This search looks for the thickness of a film with (11-20) faces that brings the band gap of AlBN2 (P3m1) to 1.864 eV, to within 0.040 eV, using WC in GPAW. The geometry of each crystal came from an earlier relaxation with PBEsol, a method other than the one used for the values here. Because runs can only be performed at 4.3, 5.7, 7.1 and 8.6 Å, the question comes down to choosing among these settings.

A first calculation at 8.6 Å yields 2.750 eV. The search began at the edge of the range, where the result turned out too high. That narrowed the options to settings on one side only, and the following run, with 5.7 Å, gives 2.373 eV. Heading the right way but not yet far enough, the search pushes on to 4.3 Å, where the result is 1.886 eV. This is within the tolerance of the target value, so no further runs are needed.